# Locating a crystal with a given phonon-limited resistivity at 300 K among crystals that contain titanium

Among 11 crystals that contain titanium, which one has a phonon-limited resistivity at 300 K of 51.62 μΩ cm, to within 2.00 μΩ cm? Each candidate is calculated in turn with r2SCAN, using the unnamed code. For each candidate the Drude plasma energy is known from earlier work, and the values are shown below.

\begin{tabular}{lrr}
\hline
candidate & structure & Drude plasma energy (eV) \\
\hline
Ti3Mo2 & R-3m & 3.96 \\
ZrTiGe & P4/nmm & 3.71 \\
Li2TiAl & Heusler & 3.51 \\
TiTaW2 & P4mm & 6.38 \\
TiB & Cmcm & 4.73 \\
TiAlRu2 & P4/mmm & 5.12 \\
TiMoGe2 & P4mm & 5.17 \\
Ti3Ru2W & P4/mmm & 5.60 \\
TiTaMo2 & Heusler & 7.84 \\
TiTaRu2 & P4/mmm & 4.50 \\
TiMoSi4 & F222 & 3.22 \\
\hline
\end{tabular}

Earlier results for crystals that contain titanium show that those with a higher Drude plasma energy mostly have a lower phonon-limited resistivity at 300 K, and we use this to guide the choice.

We start with TiMoGe2. Its phonon-limited resistivity at 300 K is calculated to be 17.67 μΩ cm.

Too low. A lower Drude plasma energy should help, so Li2TiAl is next, with a Drude plasma energy of 3.51 eV. It gives 54.09 μΩ cm.

A linear estimate from the last two results suggests a Drude plasma energy of about 3.62 eV. Among those left, ZrTiGe is nearest, with 3.71 eV. Its result is 50.92 μΩ cm.

That matches the target of 51.62 μΩ cm within the tolerance, and the search is complete after three runs.